The question was which of 10 crystals of two elements has a volume per atom of 24.62 Å³, to within 0.90 Å³. I calculated the volume per atom for one candidate at a time with PBE+D3 in CP2K. The mean atomic mass of each candidate, which was already available, is shown in the table that follows.

| candidate | structure | mean atomic mass (u) |
|---|---|---|
| BaLi2 | P6/mmm | 50.40 |
| PbBi | CsCl type | 208.09 |
| Li3In | Fm-3m | 33.91 |
| InSn | CsCl type | 116.76 |
| AlN | wurtzite | 20.49 |
| Ge2Sn | Imm2 | 87.99 |
| HgO | Pnma | 108.29 |
| Ag2Te | I4/mmm | 114.45 |
| CaH2 | fluorite | 14.03 |
| ZnO | rock salt | 40.69 |

Earlier results for crystals of two elements show that those with a higher mean atomic mass mostly have a larger volume per atom, and I used that to guide the choice.

1. For AlN, the first candidate, the volume per atom came out as 10.46 Å³.
2. The value falls short, which calls for a higher mean atomic mass. HgO, with 108.29 u, gave 17.60 Å³.
3. Going by a straight line through the last two results, the target should lie at a mean atomic mass near 194.61 u. I chose PbBi (208.09 u), the closest of those not yet tried, and got 31.97 Å³.
4. With the result too high, I turned to InSn, which has a lower mean atomic mass (116.76 u), and obtained 27.26 Å³.
5. That is too high, so the next candidate had a lower mean atomic mass: Ag2Te, at 114.45 u. It gave 24.91 Å³.

So this is the crystal in question, and the search ended after five runs.